The search covers 10 crystals that contain carbon. Sought: an elastic constant C44 of 210.1 GPa within 7.0 GPa, calculated with MACE-MPA-0 in MACE, one candidate per run.

Candidates and their formation energy from prior calculations:

```json
[
  {"candidate": "HfC (rock salt)", "formation energy (eV/atom)": -1.031},
  {"candidate": "Ta2NbVC4 (P4/mmm)", "formation energy (eV/atom)": -0.590},
  {"candidate": "ZrWSiC (R3m)", "formation energy (eV/atom)": -0.335},
  {"candidate": "Li6CS (P-6m2)", "formation energy (eV/atom)": -0.296},
  {"candidate": "AlFe3C (Pm-3m)", "formation energy (eV/atom)": -0.163},
  {"candidate": "GaFe3C (Pm-3m)", "formation energy (eV/atom)": -0.075},
  {"candidate": "Hf4WC5 (R-3m)", "formation energy (eV/atom)": -0.816},
  {"candidate": "HfTa2C3 (I4/mmm)", "formation energy (eV/atom)": -0.805},
  {"candidate": "Al6P2C3 (R-3m)", "formation energy (eV/atom)": -0.196},
  {"candidate": "Mg2Fe3Co3C2 (P-4m2)", "formation energy (eV/atom)": -0.038}
]
```

For crystals that contain carbon, formation energy and elastic constant C44 have mostly moved in opposite directions in earlier results: a higher formation energy, a lower elastic constant C44. Candidates are picked accordingly.

First candidate: Li6CS, with an elastic constant C44 of 22.2 GPa.

Being below the target, this result points to a crystal with a lower formation energy. Hf4WC5, whose formation energy is -0.816 eV/atom, gives 223.9 GPa.

Linear estimate from the last two results: formation energy about -0.780 eV/atom. Closest remaining candidate HfTa2C3 (-0.805 eV/atom) gives 206.8 GPa.

This crystal meets the target within tolerance, found after three runs. End of search.